To find which of 11 crystals of four elements came to a band gap of 2.6 eV, within 0.1 eV, candidates were calculated singly in VASP with PBE0. All crystals were taken in structures that had already been relaxed with PBE. The candidates are listed below with their known mean atomic mass.

| candidate | mean atomic mass (u) |
|---|---|
| CaTi2PbO6 (I4mm) | 43.90 |
| Sc3AlIn2N6 (C2/m) | 39.63 |
| SrTi2PbO6 (Pmm2) | 48.65 |
| YNbSi2O8 (I-4) | 30.50 |
| BaTi2PbO6 (Pmm2) | 53.63 |
| Sr2CaMgF8 (I4/mmm) | 32.63 |
| RbBa2PCl2 (P-6m2) | 77.00 |
| Ti2SnPb3O9 (Cm) | 65.34 |
| KLaTi2O6 (Amm2) | 36.97 |
| Ba3MgP2O (P4/mmm) | 73.46 |
| AlGaIn2P4 (Cm) | 56.28 |

For crystals of four elements, earlier results indicated that the band gap was mostly smaller where the mean atomic mass was higher. This rule guided the search.

The search began with CaTi2PbO6, which gave 4.1 eV. To bring the value down, AlGaIn2P4 was calculated next, its mean atomic mass being 56.28 u and thus higher. The result was 2.6 eV. With this result the crystal sought was found, and no further candidates were calculated.